# Screening crystals that contain rhenium by bulk modulus

This search asks which of 11 crystals that contain rhenium has a bulk modulus of 48 GPa to within 7 GPa. Candidates are calculated one by one with SevenNet-0, using SevenNet. For each candidate the formation energy is already known from earlier calculations:

\begin{tabular}{lr}
\hline
candidate & formation energy (eV/atom) \\
\hline
ReW2Mo (Ama2) & -0.1269 \\
Li2IrReO6 (R3) & -1.5143 \\
PtRuRe2Si2 (Pmn2\_1) & -0.2709 \\
BaReF6 (R-3m) & -2.7275 \\
Hf4TaNb3Re4 (P2/m) & -0.1959 \\
Re2SiGe (P2\_1) & -0.1123 \\
ZrHfRe2Si2 (P-62m) & -0.7716 \\
ZrHfRe2W2 (Imm2) & -0.3189 \\
ZrHfRe2Si2 (Pm) & -0.7710 \\
YRu2ReSi2 (Cmmm) & -0.5710 \\
ReW7 (C2/m) & -0.0316 \\
\hline
\end{tabular}

Earlier work on crystals that contain rhenium shows that their bulk moduli mostly grow with their formation energies, so the formation energy of a candidate is a fair guide to its bulk modulus.

We start with ZrHfRe2W2, which gives 223 GPa. Too high, so we pick a lower formation energy. For Li2IrReO6, with -1.5143 eV/atom, we get 131 GPa. A straight line through the last two results puts the target at a formation energy of about -2.5928 eV/atom. Of the crystals left, BaReF6 comes nearest, at -2.7275 eV/atom, and gives 48 GPa. The search ends here, since this crystal is the one sought.